The uniaxial stress of InCu7O4 (C2/m) as a function of strain along [001] under uniaxial stress

The aim is to find, by calculation with PBE in the unnamed code, the strain along [001] under uniaxial stress for which the uniaxial stress of InCu7O4 (C2/m) equals −0.10 GPa within 0.02 GPa. Calculations are available at -1, -0.5, +0.5 and +1 % and at no other settings.

At −1 %, the starting point, the result is −0.21 GPa. So far the result is too low. It is known that more stretching needs more tensile stress, and this points the search toward +0.5 %. The value there is 0.10 GPa. A straight line through the last two runs reaches the target at about −0.47 %. The nearest available setting is −0.5 %, which gives −0.10 GPa. This lies within the tolerance of the target, and the search ends after three runs.